### Searching crystals of space group Imm2 for a given formation energy

Which of 13 crystals of space group Imm2 has a formation energy of -0.371 eV/atom, within 0.080 eV/atom? The formation energy is calculated for one candidate at a time, with r2SCAN in the unnamed plane-wave code.

For each candidate, the volume per atom is already available from earlier calculations.

```
candidate       volume per atom (Å³)
HfTiNbN3                        10.7
AlGa2AsN2                       14.2
LaSc3InN5                       13.2
VIr4W3                          14.7
Y2Sc2Ga2InN7                    12.0
In3AsP2                         26.6
ZrNb2CN2                        11.4
Mg2Zn3O5                        11.8
Cd5Hg2Te6Se                     34.3
CoNiRuGe6                       15.5
Na2LiLu3Rh3Sb3                  18.4
BaSrHf2O6                       14.2
SiGe5Pb4                        29.6
```

Earlier results indicate that, for crystals of space group Imm2, the formation energy is mostly higher where the volume per atom is larger. The choice of candidates follows this pattern.

First in line is Y2Sc2Ga2InN7, with a calculated value of -1.137 eV/atom.

Too low. A larger volume per atom should help, so Na2LiLu3Rh3Sb3 (18.4 Å³) comes next and yields -0.728 eV/atom.

A linear estimate based on the last two results points to a volume per atom of about 24.0 Å³, and In3AsP2, the nearest remaining candidate at 26.6 Å³, yields -0.378 eV/atom.

This is the crystal that was sought, and no further candidates need to be checked.